Crystals of space group Cm: picking a crystal with the desired band gap

The task is to find, among 10 crystals of space group Cm, one whose band gap is 0.9 eV within 0.1 eV. The band gap comes from r2SCAN+D3(BJ) calculations in GPAW, run for one candidate at a time. Before these calculations, the structures had been relaxed with PBE. The table below gives the known mean atomic mass of each candidate.

| candidate | mean atomic mass (u) |
|---|---|
| Ga4In4As3P5 | 70 |
| AlIn2AsP2 | 66 |
| Ga5InN6 | 46 |
| Ga6As5P | 69 |
| AlGa3O6 | 33 |
| AlGa4InN6 | 42 |
| AlIn3O6 | 47 |
| Al4Ga4As3P5 | 48 |
| Al2Ga3InN6 | 38 |
| Al2Ga2As2PN | 49 |

The choice follows a trend seen in earlier results for crystals of space group Cm: those with a higher mean atomic mass mostly have a smaller band gap. First up is Ga4In4As3P5. Its band gap comes out at 0.7 eV. The result is below the target, so I moved to a crystal with a lower mean atomic mass, namely AlIn2AsP2 at 66 u. It gives 1.2 eV. The straight line through the two most recent results crosses the target at a mean atomic mass of about 68 u. Ga6As5P, at 69 u, is the closest candidate left and gives 0.9 eV. The value is acceptably close to 0.9 eV, which makes this crystal the answer.